Which of the 11 crystals of space group I4/mmm that contain phosphorus has a density of 3.421 g/cm³, within 0.090 g/cm³, is found by calculating candidates in turn with PBE in the unnamed plane-wave code. Known in advance for every candidate: the mean atomic mass.

```
candidate  mean atomic mass (u)
Ge5P                      65.69
La2GaP3                   73.41
Zn2P                      53.91
B2P3                      22.91
Sc3BP2                    34.60
GaIn2P3                   65.38
Ga2InP3                   57.86
GaP                       50.35
GeSn2P2                   74.40
GeP5                      37.92
Al4P                      27.78
```

Among crystals of space group I4/mmm that contain phosphorus, a higher mean atomic mass has mostly gone with a higher density in earlier results. The search uses this as a guide. For Sc3BP2, the first candidate, the calculated density is 3.274 g/cm³. Too low. Next is a crystal with a higher mean atomic mass, namely GeP5 (37.92 u), which gives 3.431 g/cm³. This is the crystal that was looked for. The search took two runs.